### Which of the films with (11-20) faces reaches the wanted surface energy

Among 11 films with (11-20) faces, the aim is to find a crystal with a surface energy of 2.229 J/m², within 0.060 J/m². Each candidate is calculated in turn, using PBEsol in Quantum ESPRESSO 7.5.

Each candidate's mean nearest-neighbour distance has been calculated before, and the table below summarizes these results.

| candidate | crystal structure | film | mean nearest-neighbour distance (Å) |
|---|---|---|---|
| NiS(11-20) | R3m | 14.1 Å | 2.19 |
| Zr2SeC(11-20) | R-3m | 5.2 Å | 2.38 |
| LiCoO2(11-20) | R-3m | 7.0 Å | 1.90 |
| ZrMoN2(11-20) | P-6m2 | 5.9 Å | 2.08 |
| ScAlInN3(11-20) | P3m1 | 9.4 Å | 2.05 |
| Ca3SeS2(11-20) | P-6m2 | 6.0 Å | 2.69 |
| YSc(11-20) | WC type | 6.9 Å | 3.22 |
| InAlN2(11-20) | R3m | 6.6 Å | 1.90 |
| VAlC2(11-20) | P6_3mc | 8.2 Å | 1.88 |
| ZnHg4Se5(11-20) | R3m | 6.4 Å | 2.54 |
| Li2Pt(11-20) | P6/mmm | 12.5 Å | 2.45 |

In earlier results for films with (11-20) faces, crystals whose mean nearest-neighbour distance is larger mostly have a surface energy that is lower, which serves as a guide for the selection.

The first calculation, for Zr2SeC(11-20), yields 2.022 J/m².

With the last result too low, NiS(11-20) is chosen next for its smaller mean nearest-neighbour distance of 2.19 Å. Its calculation gives 0.807 J/m².

The result for NiS(11-20) moved away from the target, against the rule of thumb, which shows that mean nearest-neighbour distance is not all that matters. The search continues. With the last result too low, VAlC2(11-20) is chosen next for its smaller mean nearest-neighbour distance of 1.88 Å. Its calculation gives 2.214 J/m².

This crystal is therefore the one the search was looking for, and the search ends after three runs.